Searching crystals that contain niobium for a chosen minimum direct gap

Question: which of 10 crystals that contain niobium has a minimum direct gap of 2.11 eV, within 0.07 eV? We calculate the minimum direct gap one candidate at a time, using PBEsol in SIESTA.

The table below shows the mean nearest-neighbour distance for each candidate. These values come from earlier calculations.

| candidate | mean nearest-neighbour distance (Å) |
|---|---|
| NbCu3Te2S2 (Cmm2) | 2.3943 |
| K3TaNb2O9 (Cm) | 2.0986 |
| NbAlO4 (P-4m2) | 1.9116 |
| TaNbO5 (Pm) | 1.9239 |
| Nb2O5 (I4/mmm) | 1.9093 |
| NaLiNb2Se6 (R3) | 2.5148 |
| Ta3NbO10 (Pmm2) | 1.9277 |
| Na3NbO8 (I-42m) | 1.7587 |
| LiNbO3 (Amm2) | 1.9031 |
| Ba2ScNbO6 (Pmm2) | 2.1479 |

We pick candidates using earlier results for crystals that contain niobium. In that group, a larger mean nearest-neighbour distance mostly means a smaller minimum direct gap.

1. Candidate 1 is Ta3NbO10. It gives 2.33 eV.
2. Above target. The next choice is K3TaNb2O9, with a larger mean nearest-neighbour distance of 2.0986 Å. Its result is 2.14 eV.

The result is close enough to the target. So this crystal is the one we wanted.